We look for the strain along [100] under uniaxial stress at which Si3Ge3N8 (Imm2) has a band gap of 1.99 eV, within 0.01 eV, using PBE+D3(BJ) in CP2K. We took the structures as relaxed with PBE and did not relax them again. The set of possible settings is limited to 0, +0.75, +1.5 and +2.25 %.

The first run, at 0 %, gives 2.05 eV.

Since the first run already used a setting at the edge of the range and gave too high a value, only one direction is left. The run with +0.75 % gives 2.01 eV.

The step helped but did not go far enough. At +2.25 %, further along, the result is 1.95 eV.

A linear estimate from the last two runs puts the target near +1.25 %. We run at +1.5 %, the closest setting available, and get 1.98 eV.

This meets the target of 1.99 eV within the tolerance, so no further runs are needed. In total the search took four runs.

Here is the full list of runs, kept in the order in which they were made.

| strain (%) | band gap (eV) |
|---|---|
| 0 | 2.05 |
| 0.75 | 2.01 |
| 2.25 | 1.95 |
| 1.5 | 1.98 |